The target is a volume per atom of 11.4 Å³, within 0.6 Å³. The candidates are 11 crystals of space group P2_1/c. Each run uses PET-OMAD-S in UPET on one candidate. The candidates and their known mean atomic mass are listed below.

<table>
<tr><th>candidate</th><th>mean atomic mass (u)</th></tr>
<tr><td>ZrO2</td><td>41.1</td></tr>
<tr><td>SrBiO3</td><td>68.9</td></tr>
<tr><td>TaNO</td><td>70.3</td></tr>
<tr><td>MgBeSe4</td><td>58.2</td></tr>
<tr><td>ZrSiO4</td><td>30.6</td></tr>
<tr><td>Ag2Te</td><td>114.4</td></tr>
<tr><td>Ba2ZrHfS6</td><td>73.7</td></tr>
<tr><td>TiSnPb2O6</td><td>67.7</td></tr>
<tr><td>V2O5</td><td>26.0</td></tr>
<tr><td>SrMgTe4</td><td>103.7</td></tr>
<tr><td>AlWO4</td><td>45.8</td></tr>
</table>

The choice of candidates is guided by earlier results. For crystals of space group P2_1/c, those with a higher mean atomic mass mostly have a larger volume per atom.

MgBeSe4 is calculated first. It gives 19.2 Å³. This is above the target. The next crystal is ZrSiO4, whose mean atomic mass of 30.6 u is lower. It gives 10.0 Å³. By a straight line through the last two points, the target lies near a mean atomic mass of 34.8 u. Of the candidates left, ZrO2 is closest, with 41.1 u. It yields 11.6 Å³. The tolerance is met. The search ends after three runs.